Finding the right density among crystals that contain zirconium

Calculations with PET-OMat-S in UPET 0.3.1, made one candidate at a time, are used to find which of 13 crystals that contain zirconium reaches a density of 5.85 g/cm³, within 0.30 g/cm³.

The mean atomic mass of each candidate is already known, and is listed below.

| candidate | mean atomic mass (u) |
|---|---|
| ZrTi3S8 (Cmmm) | 41 |
| Li5ZrP3 (C2/c) | 24 |
| ZrNiGe2 (Pmn2_1) | 74 |
| ZrCo (CsCl type) | 75 |
| ZrHfNb4N6 (C2/m) | 60 |
| ZrPdSn (half-Heusler) | 105 |
| ZrCrMo4N6 (P3m1) | 51 |
| ZrTiV2O8 (C222) | 31 |
| ZrIr6Si3Ge3 (P-6m2) | 119 |
| CsYZr2O6 (P4/mmm) | 50 |
| Zr3Hf2TiN4 (Cm) | 73 |
| ZrN (WC type) | 53 |
| ZrWC (P3m1) | 96 |

Looking at earlier results for crystals that contain zirconium, a higher mean atomic mass generally comes with a higher density. This trend, limited to crystals that contain zirconium, shapes the search.

The first candidate is ZrIr6Si3Ge3, with a density of 12.55 g/cm³. Since the value is above the target, a crystal with a lower mean atomic mass comes next. ZrN, whose mean atomic mass is 53 u, yields 7.02 g/cm³. A linear estimate from the two latest results places the target at about 39 u in mean atomic mass. ZrTi3S8, at 41 u, is the closest remaining candidate, giving 3.28 g/cm³. A straight line through the last two results puts the target at a mean atomic mass of about 49 u. The nearest of the remaining candidates is CsYZr2O6, at 50 u, and it gives 5.75 g/cm³. This crystal is the one the search set out to find.